The goal is to find, among 10 crystals of space group P4mm, one with a Debye temperature of 341.6 K to within 4.0 K. We compute the Debye temperature candidate by candidate, using PET-OMat-S in UPET 0.3.1.

What we have to start with is the mean atomic mass of each one:

\begin{tabular}{lr}
\hline
candidate & mean atomic mass (u) \\
\hline
FeCo3Ni3Pt & 75.5 \\
TiTaAlW & 109.9 \\
Cr2WMoN2 & 68.6 \\
MnFe6CoPt2 & 83.9 \\
Ti2Ta2Al5Ni & 65.1 \\
TiTaRe2 & 150.3 \\
CoRuSi2 & 54.0 \\
CoNi2Cu & 60.0 \\
CoNiPdPt & 104.8 \\
AlGaCu2Rh2Ru2 & 79.0 \\
\hline
\end{tabular}

Earlier results for crystals of space group P4mm show that those with a higher mean atomic mass mostly have a lower Debye temperature, so we use that to choose.

Starting with TiTaAlW, we get a Debye temperature of 352.8 K.

The result exceeds the target, and the search turns to a higher mean atomic mass. The choice is TiTaRe2, at 150.3 u, which yields 343.5 K.

So the search is over, since this crystal is the one being looked for.